Using PET-OMAD-S in UPET, we calculate the volume per atom of 14 crystals that contain lithium one by one until we find a value within 0.90 Å³ of 11.33 Å³. For each candidate the mean atomic mass is known in advance. The values are as follows.

| candidate | mean atomic mass (u) |
|---|---|
| CsLi3F4 (Pm-3m) | 28.7 |
| K4Li4TeS3 (I4mm) | 34.0 |
| Li2HgSiSe4 (Aem2) | 69.8 |
| BaLi4N2 (I4_1/amd) | 27.6 |
| Li2Bi2Se3S (Imm2) | 87.6 |
| LiAuSb (P4_222) | 108.6 |
| Li2GaInTe4 (I-4) | 88.6 |
| Li8SiGeO8 (Amm2) | 15.8 |
| Li6ZnO4 (P4_2/nmc) | 15.5 |
| LiNbO3 (R-3) | 29.6 |
| LiMg7 (P-6m2) | 22.1 |
| LiTi4CuS8 (F-43m) | 37.0 |
| Rb3LiI4 (Pm-3m) | 96.4 |
| Li3AsO4 (Pmn2_1) | 20.0 |

We rely on a trend seen earlier for crystals that contain lithium: where the mean atomic mass is higher, the volume per atom is mostly larger as well. This helps decide which candidate comes next.

1. The first candidate is LiTi4CuS8, and its volume per atom comes out at 17.48 Å³.
2. That is above the target, so the next candidate should have a lower mean atomic mass: Li6ZnO4, whose mean atomic mass is 15.5 u. It gives 8.86 Å³.
3. A straight line through the last two results suggests a mean atomic mass near 21.7 u. LiMg7, at 22.1 u, is the nearest remaining candidate and yields 21.94 Å³.
4. According to a straight line through the two most recent results, the target corresponds to a mean atomic mass of about 16.7 u. The candidate closest to this value is Li8SiGeO8, with 15.8 u, and it produces 9.25 Å³.
5. The last two results, joined by a straight line, indicate a mean atomic mass of about 16.8 u. The next candidate is therefore Li3AsO4, whose mean atomic mass of 20.0 u is closest, and the calculation gives 10.56 Å³.

That meets the requirement, and this crystal is the one the search was after. The search took five runs.